For SiGeO4 (Cmmm), we look for the strain along [100] under uniaxial stress that brings the maximum zone-centre phonon frequency without LO shift to 862 cm⁻¹, allowing a tolerance of 2 cm⁻¹. Each run is a calculation with PBEsol in VASP. The calculations are limited to a fixed set of settings, namely -2, -1, 0, +1 and +2 %, and no values in between are available.

We begin at 0 % and obtain 872 cm⁻¹. That is too high, and from one run we cannot tell which way to go. So we try -2 % as well, which gives 896 cm⁻¹. If we draw a straight line through the last two points, it meets the target near +0.8 %. We take +1 %, the closest setting we have, and obtain 863 cm⁻¹. That meets the tolerance, and we can stop after three runs.